Question: which of 9 crystals of space group P4/mmm has a Young's modulus of 67 GPa, within 6 GPa? Method: PBE in GPAW 26.7.0, one candidate per run.

Below is the volume per atom for every candidate. These values were calculated earlier.

<table>
<tr><th>candidate</th><th>volume per atom (Å³)</th></tr>
<tr><td>Y2ZnRh</td><td>21.50</td></tr>
<tr><td>InCuTe2</td><td>25.84</td></tr>
<tr><td>Sn2TeS</td><td>29.16</td></tr>
<tr><td>Sc2PCl3</td><td>22.79</td></tr>
<tr><td>NaCuI2</td><td>28.48</td></tr>
<tr><td>CaSnTe2</td><td>32.95</td></tr>
<tr><td>Ba2ZrPbO6</td><td>15.61</td></tr>
<tr><td>CsSnBr2Cl</td><td>39.20</td></tr>
<tr><td>TaNbW2</td><td>17.00</td></tr>
</table>

The choice is guided by earlier results for crystals of space group P4/mmm. In these, a larger volume per atom mostly comes with a lower Young's modulus.

First candidate: TaNbW2, with a Young's modulus of 215 GPa. Above the target. The search turns to CaSnTe2, whose volume per atom is 32.95 Å³, a larger value. Its result is 56 GPa. A linear estimate from the last two results gives a volume per atom of about 31.85 Å³. The closest remaining candidate is Sn2TeS, at 29.16 Å³. The result is 68 GPa. This crystal is the one sought. The search ends.